Calculations with PET-OMat-S in UPET 0.3.1 are used to track down the share of Mg replaced by Sb at which the distance to the site's neighbours of SrMg2N2 (P-3m1) comes to 2.6774 Å, allowing a margin of 0.0200 Å. Because runs can only be performed at 0, 5.56, 12.5 and 25 %, the question comes down to choosing among these settings.

The first run, at 12.5 %, gives 2.3969 Å. This result is below the target, and one run alone cannot show which way the setting should move, so the next run is made at 25 %, giving 2.6705 Å. With that, the target of 2.6774 Å is met within the tolerance, and two runs turned out to be enough.